Among 12 crystals of four elements, we want one with an elastic constant C44 of 129.1 GPa, give or take 4.0 GPa. The calculations use rigid-ion Morse in LAMMPS and treat one candidate per run.

The following table gives the mean nearest-neighbour distance for each candidate, as obtained in earlier calculations.

```
candidate   structure  mean nearest-neighbour distance (Å)
Mg4SiGeO8         I-4                                 1.75
CaLi2SiO4      P3_121                                 1.79
Ba2CaTi3O9     P4/mmm                                 2.12
Mg4SiSnO8       F-43m                                 1.85
Ba3Zr2SnO9     P4/mmm                                 2.25
Mg2ZrTiO6          R3                                 1.99
BaSr2Ti3O9      P-3m1                                 2.13
BaCaTiO4         I4mm                                 2.13
Mg4SiSnO8        P3m1                                 1.83
Ba3Zr2SnO9      P-3m1                                 2.25
BaSrTi2O6       Fm-3m                                 2.15
Ba2SrZr3O9      P-3m1                                 2.26
```

Among crystals of four elements, a larger mean nearest-neighbour distance has mostly gone with a higher elastic constant C44 in earlier results, and the search uses this to choose the next candidate. The search begins with CaLi2SiO4, whose elastic constant C44 is 55.7 GPa. The target lies above this result, so the search continues with BaSrTi2O6, which has a larger mean nearest-neighbour distance of 2.15 Å. It yields 128.3 GPa. This crystal therefore meets the target of 129.1 GPa, and the search is complete after two runs.